Which of these 13 crystals that contain titanium has a mean nearest-neighbour distance of 2.5128 Å, to within 0.0300 Å? We find out by calculating candidates one after another with PBE in Quantum ESPRESSO 7.5.

We already have the mean atomic mass for all candidates, as shown in the table.

<table>
<tr><th>candidate</th><th>structure</th><th>mean atomic mass (u)</th></tr>
<tr><td>Sr2ZrTiO6</td><td>Amm2</td><td>41.03</td></tr>
<tr><td>Cs3TiF7</td><td>P4/mbm</td><td>52.69</td></tr>
<tr><td>TiGeO4</td><td>Cmmm</td><td>30.75</td></tr>
<tr><td>HfTiN</td><td>Pmn2_1</td><td>80.12</td></tr>
<tr><td>TiVO4</td><td>P2_1/c</td><td>27.13</td></tr>
<tr><td>Hf2Ti3Nb3Si8</td><td>Pmm2</td><td>62.75</td></tr>
<tr><td>Ti2SnO6</td><td>C222</td><td>34.49</td></tr>
<tr><td>TiMnCo2</td><td>Heusler</td><td>55.17</td></tr>
<tr><td>CaTi2O4</td><td>Cmcm</td><td>28.54</td></tr>
<tr><td>Ba2TiPbO6</td><td>Fm-3m</td><td>62.57</td></tr>
<tr><td>TiNiF6</td><td>Fm-3m</td><td>27.57</td></tr>
<tr><td>TiTaC2</td><td>R-3m</td><td>63.21</td></tr>
<tr><td>TiNi3Cu3W</td><td>Pmm2</td><td>74.80</td></tr>
</table>

The choice is guided by earlier results for crystals that contain titanium, where a higher mean atomic mass usually came with a larger mean nearest-neighbour distance.

For the first candidate, Hf2Ti3Nb3Si8, the mean nearest-neighbour distance is 2.6122 Å.

The result is above target, so a lower mean atomic mass is called for. TiMnCo2 has 55.17 u and comes out at 2.5289 Å.

That matches the target of 2.5128 Å, and the search ends with this crystal.